Which of 15 crystals of space group P-3m1 that contain sulfur has a Young's modulus of 79 GPa, within 4 GPa? To find out, the Young's modulus was calculated for one candidate after another with MACE-MPA-0 in MACE.

The table below lists the volume per atom of each candidate, taken from earlier calculations.

| candidate | volume per atom (Å³) |
|---|---|
| La3Sb2S | 31.70 |
| Al2GaInS6 | 20.14 |
| Sn6SeS5 | 25.56 |
| SnPb2S3 | 26.49 |
| Nb3CS2 | 14.38 |
| Ta3Nb3C2S4 | 14.53 |
| Sn3SeS2 | 26.00 |
| VCuS2 | 14.48 |
| Zr2HfS6 | 18.43 |
| Ba3CaRu2S9 | 24.36 |
| Mg2PbS3 | 20.82 |
| Cd6SeS5 | 21.32 |
| Zr2TiS6 | 17.82 |
| Pb6SeS5 | 27.74 |
| In3Te2S | 28.29 |

Earlier results for crystals of space group P-3m1 that contain sulfur show that those with a larger volume per atom mostly have a lower Young's modulus, and this was used to guide the choice of candidates.

The search started with Sn6SeS5, giving a Young's modulus of 55 GPa. Since the result is too low, I moved to Mg2PbS3, whose volume per atom is smaller at 20.82 Å³, and this gives 92 GPa. Based on a straight line through the last two results, the volume per atom needed is about 22.49 Å³. The closest remaining candidate is Cd6SeS5 (21.32 Å³), giving 78 GPa. This is within the tolerance, so this crystal is the one that was being looked for.